Finding the share of O replaced by N that gives WMoO6 (P4mm) a desired lattice parameter c

At which share of O replaced by N does the lattice parameter c of WMoO6 (P4mm) come to 3.9084 Å, within 0.0020 Å? We settle this by calculations with LDA in SIESTA. Calculations are available only at the following settings: 0, 4.17, 8.33 and 16.67 %.

Starting at 0 %, the result is 3.8985 Å. The opening run was placed at the edge of the range of settings. Its result fell short of the target, which leaves only the settings on one side to explore. Moving to 8.33 % gives 3.9095 Å. With that, the target is met within the tolerance, and the search ends. Interpolated between the runs, the setting for exactly 3.9084 Å is about 7.50 %.